Below, the biaxial strain in the (0001) plane is varied for WN (WC type) until its strain normal to the plane lies within 0.2 % of -2.1 %. The calculations were done in CP2K with PBEsol. Results can be looked up for the settings -3, -1.5, +1.5 and +3 %, but not for any intermediate setting.

The search begins with a run at -3 %. The result is 2.3 %. Given that the value is too high and that a crystal that is stretched in a plane usually gets thinner across it, the appropriate next setting is -1.5 %. It yields 1.2 %. The last two runs, joined by a straight line, point to about +3.0 %. The nearest available setting is +3 %. It gives -2.1 %. With this result the target of -2.1 % is met, and the search ends.